The task here is to find the biaxial strain in the (001) plane at which AlGaInN3 (Cm) has a density of 5.73 g/cm³, allowing 0.01 g/cm³ either way. The calculations use PET-OMat-S+D3(BJ) in UPET. I can only run the calculation at the following settings: -1.5, 0, +1.5 and +3 %.

At +1.5 % the calculation gives 5.53 g/cm³.

My result is too low at this point. Since stretching a crystal usually lowers its density, the next setting should be -1.5 %. It gives 5.73 g/cm³.

With this I have reached 5.73 g/cm³ within the tolerance, after two runs in all.